Which of 13 films that contain oxygen has an ionisation energy of 6.41 eV, within 0.20 eV? To find out, the ionisation energy is calculated with PBEsol in VASP 6.6.1 for one candidate at a time. The table that follows lists the mean nearest-neighbour distance of each candidate, taken from earlier calculations.

<table>
<tr><th>candidate</th><th>crystal structure</th><th>film</th><th>mean nearest-neighbour distance (Å)</th></tr>
<tr><td>Li4WO4(101)</td><td>I4/m</td><td>5.8 Å</td><td>1.90</td></tr>
<tr><td>GeSnO4(001)</td><td>I4_1/a</td><td>8.0 Å</td><td>1.84</td></tr>
<tr><td>LaNbO4(001)</td><td>I4_1/a</td><td>5.7 Å</td><td>1.94</td></tr>
<tr><td>MgZnO2(11-20)</td><td>P3m1</td><td>9.8 Å</td><td>1.93</td></tr>
<tr><td>TaNO(001)</td><td>C2/m</td><td>19.2 Å</td><td>1.94</td></tr>
<tr><td>AlPO4(100)</td><td>I-4</td><td>5.1 Å</td><td>1.58</td></tr>
<tr><td>SiGeN2O(001)</td><td>P2_1</td><td>19.2 Å</td><td>1.70</td></tr>
<tr><td>Ti3Ta2O10(001)</td><td>–</td><td>7 Å, Ta at the surface</td><td>1.90</td></tr>
<tr><td>HfVO4(100)</td><td>Cmmm</td><td>6.5 Å</td><td>1.87</td></tr>
<tr><td>MnO2(001)</td><td>Pnma</td><td>4.6 Å</td><td>1.81</td></tr>
<tr><td>Y2ScAlO6(11-20)</td><td>P-6m2</td><td>5.3 Å</td><td>1.96</td></tr>
<tr><td>ScZnInO4(11-20)</td><td>R3m</td><td>8.5 Å</td><td>1.99</td></tr>
<tr><td>YVO4(110)</td><td>I4_1/amd</td><td>5.0 Å</td><td>1.80</td></tr>
</table>

Among films that contain oxygen, a larger mean nearest-neighbour distance has mostly gone together with a lower ionisation energy in earlier results, and the search makes use of this.

For MgZnO2(11-20), the first candidate, the calculation gives 5.76 eV.

This is too low, so a crystal with a smaller mean nearest-neighbour distance comes next: HfVO4(100), with 1.87 Å. It gives 6.09 eV.

Drawing a straight line through the last two points, one expects the target at a mean nearest-neighbour distance of roughly 1.81 Å. The nearest remaining crystal is MnO2(001), with 1.81 Å, which yields 6.42 eV.

The crystal sought is therefore this one, found within the tolerance of the target after three runs.